### Screening crystals of space group R-3c for a target linear thermal expansion coefficient at 300 K

To find a crystal among 12 crystals of space group R-3c with a linear thermal expansion coefficient at 300 K of 14.65 ×10⁻⁶/K, within 1.00 ×10⁻⁶/K, the candidates were calculated one by one with PET-OMAD-S, using UPET 0.3.1. Before the search, the bulk modulus of every candidate was available from earlier work, and these values were tabulated as follows.

| candidate | bulk modulus (GPa) |
|---|---|
| Ga2S3 | 90.7 |
| Ga2Se3 | 72.0 |
| LuBSe3 | 56.8 |
| CdCO3 | 100.2 |
| InF3 | 18.4 |
| LiNO3 | 43.1 |
| AlF3 | 37.0 |
| Al2O3 | 236.8 |
| GaBO3 | 197.2 |
| In2S3 | 77.1 |
| NaNO3 | 28.3 |
| Ga2O3 | 211.3 |

Among crystals of space group R-3c, earlier results had shown that a higher bulk modulus was mostly accompanied by a smaller linear thermal expansion coefficient at 300 K. I used this to choose the next candidate.

The calculation for GaBO3, the first candidate, gave 6.80 ×10⁻⁶/K. The result was too low. A candidate with a lower bulk modulus was therefore chosen, CdCO3 at 100.2 GPa, and it gave 10.28 ×10⁻⁶/K. Since the result was too low, the next candidate was chosen with a lower bulk modulus. This was In2S3 (77.1 GPa), which gave 9.89 ×10⁻⁶/K. The calculation for In2S3 did not follow the rule of thumb and led away from the target, so the bulk modulus was not the only factor. Further candidates were then tried. Since the result was too low, the next candidate was chosen with a lower bulk modulus. This was LuBSe3 (56.8 GPa), which gave 14.87 ×10⁻⁶/K. With this result the crystal being looked for had been found, after four runs.